The volume per atom of HfTiPb2O6 (P4mm) as a function of the biaxial strain in the (100) plane

The aim of this part is to find the biaxial strain in the (100) plane at which the volume per atom of HfTiPb2O6 (P4mm) reaches 13.432 Å³, to within 0.030 Å³, using r2SCAN calculations in the unnamed plane-wave code. Only the settings -1.5, -0.75, 0, +0.75 and +1.5 % were available for the runs.

At 0 %, the first calculation gives 13.565 Å³. Physics gives a clear hint here: stretching a crystal usually gives it more volume. With the value too high, the next setting to try was -0.75 %, and it produced 13.427 Å³.

That is within the tolerance, so this run concluded the search. By interpolating between the runs, exactly 13.432 Å³ would correspond to a setting of about -0.723 %.